Target lattice parameter b of Sn3O4 (P2_1/c): scan over share of Sn replaced by Pb

Calculations with r2SCAN+rVV10 in VASP 6.6.1 were used to find the share of Sn replaced by Pb giving Sn3O4 (P2_1/c) a lattice parameter b of 5.09 Å, within 0.02 Å. Runs were possible only at the following settings: 0, 16.7, 66.7, 83.3 and 100 %.

At 100 %, the first run gave 5.19 Å.

After the first run at an extreme setting gave a value that was too high, the search was limited to settings on one side. The result for 83.3 % was 5.18 Å.

The last step had gone the right way but not far enough, so the next run was made further on, at 16.7 %. It gave 4.90 Å.

A linear estimate from the last two runs put the target at about 62 %. The run was made at 66.7 %, the nearest available, and gave 5.08 Å.

This was within the tolerance, and the search ended after four runs.